Our question: at what share of Br replaced by I does the band gap of CsRbBrCl (P4mm) reach 3.840 eV, within 0.050 eV? We answer it with PBE calculations in VASP. Before these calculations, each structure was relaxed with PBEsol. Our choice is limited to 0, 33.3, 66.7 and 100 %. Any other setting is outside what we can compute.

First try: 0 %. This gives 4.617 eV. The first run sat at the edge of the available settings. Its result was too high, so every remaining candidate lies on one side. We try 66.7 % and get 4.002 eV. We are closer, yet not there. Going further, to 100 %, we get 3.747 eV. Here we must stop. The results for 66.7 % and 100 % bracket the target of 3.840 eV. Yet both miss the tolerance, and there is no setting between them. We report 100 % as the closest, with 3.747 eV. Linear interpolation puts the target near 88 %.

For reference, the next table repeats each run from the text above, in the sequence in which the runs were carried out.

| share replaced (%) | band gap (eV) |
|---|---|
| 0 | 4.617 |
| 66.7 | 4.002 |
| 100 | 3.747 |